### Screening films that contain magnesium for a target ionisation energy

There are 11 films that contain magnesium. We need one with an ionisation energy of 6.40 eV within 0.07 eV. Each candidate is run separately with PBE0@PBE in GPAW. Geometry relaxation was done with a different method, r2SCAN, before these calculations.

Earlier calculations give the band gap of each candidate:

```json
[
  {"candidate": "Mg3Zn2CdTe6(10-10)", "crystal structure": "P31m", "film": "20.1 Å", "band gap (eV)": 3.150},
  {"candidate": "Mg5Te3Se2(100)", "crystal structure": "C2/m", "film": "9.2 Å", "band gap (eV)": 3.018},
  {"candidate": "MgZnSe2(11-20)", "crystal structure": "P3m1", "film": "8.3 Å", "band gap (eV)": 4.086},
  {"candidate": "MgBeSe2(11-20)", "crystal structure": "P3m1", "film": "5.8 Å", "band gap (eV)": 4.484},
  {"candidate": "Mg3SnPb2Se6(010)", "crystal structure": "C2/m", "film": "18.5 Å", "band gap (eV)": 1.490},
  {"candidate": "BaMgC2O6(11-20)", "crystal structure": "R-3m", "film": "10.1 Å", "band gap (eV)": 6.724},
  {"candidate": "MgGeO2(001)", "crystal structure": "Pnma", "film": "10.1 Å", "band gap (eV)": 3.291},
  {"candidate": "MgTe(110)", "crystal structure": "rock salt", "film": "16.7 Å", "band gap (eV)": 1.828},
  {"candidate": "Mg3Se2S(11-20)", "crystal structure": "P3m1", "film": "8.3 Å", "band gap (eV)": 4.574},
  {"candidate": "Mg4PBr5(10-10)", "crystal structure": "P-62m", "film": "20.4 Å", "band gap (eV)": 3.770},
  {"candidate": "MgO(110)", "crystal structure": "rock salt", "film": "14.9 Å", "band gap (eV)": 4.505}
]
```

Earlier results on films that contain magnesium are used here. In that group, the ionisation energy is mostly higher where the band gap is larger.

The first run is on Mg3Se2S(11-20). It gives 7.29 eV. Above target. Next candidate: Mg3Zn2CdTe6(10-10), whose band gap is smaller at 3.150 eV. Result: 6.34 eV. That matches the target of 6.40 eV. This is the crystal sought.